Search of crystals of space group I-4m2 for a crystal of given band gap

Question: which of 13 crystals of space group I-4m2 reaches a band gap of 2.71 eV, within 0.10 eV? I compute candidates one by one using r2SCAN in VASP. Earlier calculations supply the following formation energies for the candidates.

```
candidate,formation energy (eV/atom)
CaMgNCl,-1.34
Mg5Te4S,-1.15
KScAg4O4,-1.05
GeSb2S4,-0.14
LaNbSiGeO8,-2.75
ZrHfW2N4,-0.90
ScAl2N3,-1.65
AlIn2SbN2,-0.36
Zn5SeS4,-0.95
Al3SbAs2,-0.47
TiAlN,-0.89
ZrGeO4,-2.69
In2SnTe4,-0.26
```

I rely on a trend from earlier results for crystals of space group I-4m2: those whose formation energy is higher mostly have a band gap that is smaller.

The first candidate is Zn5SeS4, and its band gap comes out as 2.44 eV.

Below the target, so the next candidate should have a lower formation energy. Mg5Te4S, at -1.15 eV/atom, gives 2.79 eV.

It matches the target of 2.71 eV, and I stop after two runs.